The aim is to find the biaxial strain in its plane at which the minimum direct gap of Ge2Sn2Se5S3 (single layer) reaches 0.50 eV, within 0.02 eV. Calculations with PBEsol in GPAW are used to answer this. Calculations are available only at the settings -2.4, -1.2, 0, +1.2 and +2.4 %.

A first calculation at −2.4 % gives a value of 0.23 eV.

The result of the first run, made at an end of the range, is too low. Only settings on one side are left, and 0 % comes next, giving 0.41 eV.

A linear estimate from the last two results places the target near +1.2 %. The closest setting that can be used is +1.2 %, and it yields 0.49 eV.

The result falls within the tolerance, which ends the search after three runs.